Screening films that contain gallium by surface energy

I looked for a crystal among 15 films that contain gallium with a surface energy of 0.331 J/m² within 0.030 J/m², calculating one candidate at a time with SevenNet-l3i5 in SevenNet 0.13.0.

For each candidate, the mean nearest-neighbour distance is known from previous calculations:

```
candidate        crystal structure    film  mean nearest-neighbour distance (Å)
Ga2CO(11-20)                  P3m1   6.7 Å                               1.9325
Al4GaAs5(11-20)                R3m   6.1 Å                               2.4579
GaAs(110)              zinc blende  12.2 Å                               2.4660
GaInBi2(001)              P4_2/nmc   9.9 Å                               2.9797
LiGaO2(001)               I4_1/amd  10.7 Å                               1.9892
GaCo2As(001)                  P2_1   9.4 Å                               2.3412
Ga4InSb5(11-20)                R3m   4.5 Å                               2.6661
GaInO3(100)                   C2/m  12.7 Å                               1.9272
LiGaTe2(11-20)                 R3m  11.0 Å                               2.5995
Ga5AsP4(010)                    Cm   7.8 Å                               2.3542
GaP(11-20)                wurtzite   7.7 Å                               2.3402
GaBiTeO6(11-20)               P312  10.4 Å                               1.9633
GaInSbAs(11-20)               P3m1   4.4 Å                               2.5396
GaIn4As5(11-20)                R3m   6.4 Å                               2.6117
Ga3Os(001)                P4_2/mnm   6.7 Å                               2.4670
```

The choice of candidates rests on earlier results for films that contain gallium: those with a larger mean nearest-neighbour distance mostly have a lower surface energy.

For Ga2CO(11-20), the first candidate, the result is 1.036 J/m². Too high. I moved to a larger mean nearest-neighbour distance with GaIn4As5(11-20) (2.6117 Å), which gives 0.442 J/m². A linear estimate through the last two results puts the mean nearest-neighbour distance at about 2.7386 Å. The nearest remaining crystal, Ga4InSb5(11-20) at 2.6661 Å, gives 0.328 J/m². This is the crystal in question. The search is finished after three runs.